We want to know at what pressure the mean nearest-neighbour distance of MnCoSb2As2 (Pm) comes to 2.4426 Å, give or take 0.0030 Å. To find out, we run PBE in VASP 6.6.1. The settings we are able to run are 0, 4, 8, 12 and 16 GPa, and no others.

Starting at 12 GPa, we obtain 2.3897 Å. It helps to remember that pressure usually brings the atoms closer together. Our value is too low, so 8 GPa is the next setting on the right side, and it gives 2.4065 Å. A linear estimate from the last two runs points to about −0.6 GPa. We take 0 GPa, the closest available setting, and get 2.4429 Å. The result lies within the tolerance, which completes the search.